Using SCAN in VASP 6.6.1, we search for the biaxial strain in the (10-10) plane that gives SiO2 (P6_222) a band gap of 6.071 eV, within a tolerance of 0.009 eV. Only the settings -1, 0, +1 and +2 % can actually be computed here.

A first run at 0 % comes out at 6.226 eV. This lies above the target. To see which way the value moves, we run at +2 % as well and get 6.074 eV. This is within the tolerance, and no further runs are needed.